### Which pressure gives GaInCu2S4 (I-42m) the right lattice parameter a

Here we're looking for the pressure that gives GaInCu2S4 (I-42m) a lattice parameter a of 5.3125 Å, within 0.0050 Å. The calculations are done with PBEsol in VASP 6.6.1. The runs are limited to 0, 1.5, 3, 4.5 and 6 GPa, with nothing in between.

Our first run is at 0 GPa, and it comes out at 5.3977 Å. So far the result is too high. The physics helps here: pressure usually shortens the lattice parameters. Following that, we pick 1.5 GPa, which comes out at 5.3679 Å. A linear estimate based on the last two runs says about 4.3 GPa. The nearest setting we have is 4.5 GPa, giving 5.3157 Å. This result meets the target within the tolerance, and with three runs made, we're finished.